### Finding the share of As replaced by P at which AlAs (zinc blende) reaches a given volume per atom

Consider AlAs (zinc blende). Calculations with RPBE in ABINIT are used to find the share of As replaced by P at which its volume per atom equals 22.61 Å³, to within 0.10 Å³. Only the settings 0, 25, 50, 75 and 100 % are open to calculation, so the search proceeds over this list alone.

We begin at 25 % and obtain 23.28 Å³. We are above the target and do not yet know the direction to move in, so we calculate at 50 % as well and get 22.58 Å³. This is within the tolerance of the target, so the search ends here. An interpolation between the runs places the exact value of 22.61 Å³ at about 48.9 %.